# Formation energy screening of crystals of space group C222 against a target value

Among 10 crystals of space group C222, one is sought whose formation energy equals −0.0845 eV/atom to within 0.0200 eV/atom. Calculations with PET-OMAD-S in UPET are made for a single candidate at a time. The table below lists the known mean atomic mass of each candidate.

```
candidate    mean atomic mass (u)
AuPdSn8                     125.3
Mg3Cu2Ag3                    65.5
TiNb2Si6                     44.7
Nb8C3N3                      58.7
Mg3Cu3Ag2                    59.9
TiMo2Si6                     45.4
TiTa2Si6                     64.3
In6AsP5                      76.6
AlGa2In2Sb5                 100.5
TiV2Si6                      35.4
```

Among crystals of space group C222, a higher mean atomic mass has mostly gone with a higher formation energy in earlier results. This trend is used to choose which candidate to try.

The first candidate is In6AsP5, whose formation energy comes out at −0.2007 eV/atom. This is too low, so a crystal with a higher mean atomic mass comes next: AlGa2In2Sb5, whose mean atomic mass is 100.5 u. It gives −0.0914 eV/atom. The result is within tolerance of the target, which identifies this as the crystal sought.